In this exercise, the thickness of a film with (001) faces is varied until the ionisation energy of Li2O (Pnma) equals 3.825 eV within 0.006 eV. The values are calculated with PBEsol using the unnamed plane-wave code. Only the settings 5.8, 8.7, 11.7 and 14.6 Å may be used for runs. Intermediate values are not accessible.

We begin at 14.6 Å, which yields 3.839 eV.

The first run was made at the extreme setting, and the value obtained is too high. Only settings on one side remain, so 11.7 Å is taken next. It gives 3.825 eV.

The result is within the tolerance, so the target of 3.825 eV is met and no further runs are needed.